## Uniaxial stress of Li3Ag3Sn2 (R3m) as a function of strain along [1-100] under uniaxial stress

Target: a uniaxial stress of -1.795 GPa ± 0.200 GPa for Li3Ag3Sn2 (R3m). Parameter varied: strain along [1-100] under uniaxial stress. Method: CHGNet 0.3.0, the chgnet package. Calculations can be carried out at the following settings only: -1, -0.5, +0.5 and +1 %.

An initial run at +0.5 % returns -1.140 GPa. The result lies above the target. A single run cannot indicate the direction of change, so a second is made at -1 %, returning 1.207 GPa. On a linear estimate the target lies at about +0.92 %. Of the settings available, +1 % is nearest. It gives -1.801 GPa. That lies within the tolerance, and no further runs are needed.